**Control of the transverse speed of sound of AlSb (zinc blende) by share of Al replaced by In**

The target is a transverse speed of sound of 2.37 km/s ± 0.04 km/s for AlSb (zinc blende). The required share of Al replaced by In is found from PBEsol runs in VASP. The accessible settings are restricted to 0, 25, 50, 75 and 100 %.

The run at 0 % returns 2.62 km/s.
The first run, at an extreme setting, gave a value too high, so only settings on one side remain. 25 % is next and gives 2.38 km/s.
This satisfies the tolerance, and the search is complete after two runs.